### Finding the biaxial strain in the (10-10) plane at which AlGaSbP (R3m) reaches a wanted density

At which biaxial strain in the (10-10) plane does the density of AlGaSbP (R3m) reach 4.201 g/cm³, within 0.020 g/cm³? We answer this with PET-OMat-S calculations in UPET. Runs can be performed at -3, -1.5, 0, +1.5 and +3 %, but not at any intermediate setting.

Starting at 0 %, we obtain 4.124 g/cm³.
The result so far is too low. Since stretching a crystal usually lowers its density, we move to -3 %, which gives 4.301 g/cm³.
A linear estimate from the last two results points to about -1.3 %, so we run at -1.5 % and obtain 4.213 g/cm³.
This is within the tolerance, so the search ends here after three runs.